# Matching a target longitudinal speed of sound across crystals of three elements

The goal is a longitudinal speed of sound of 2.44 km/s, within 0.10 km/s, among 10 crystals of three elements. We calculate candidates one by one with r2SCAN in GPAW 26.7.0. The following table gives the volume per atom of the candidates, taken from earlier calculations.

```
candidate         structure  volume per atom (Å³)
Li2TlPb             Heusler                21.397
NaLiCl2              P4/mmm                19.639
CsPbBr3    cubic perovskite                41.934
MgHg2S3                P3m1                25.078
KSnP                 P6_3mc                29.461
Cs4SeS                 R-3m                47.740
LiCdBi         half-Heusler                26.837
Ga3SbAs2               P3m1                24.813
AlB3Sb4                Amm2                20.824
Y3TlC                 Pm-3m                23.596
```

Among crystals of three elements, a larger volume per atom mostly goes with a lower longitudinal speed of sound, according to earlier results. This guides which candidate we try.

We start with LiCdBi, which gives 3.07 km/s. Too high, so we pick KSnP, with a larger volume per atom of 29.461 Å³, and get 4.14 km/s. For KSnP, the value goes the wrong way, which shows that the volume per atom is not all that counts. Since the value is too high, we try CsPbBr3, which has a larger volume per atom (41.934 Å³). It gives 2.70 km/s. The result is too high. Next comes Cs4SeS, whose volume per atom is larger at 47.740 Å³, and it yields 2.40 km/s. This crystal meets the target of 2.44 km/s, so the search ends after four runs.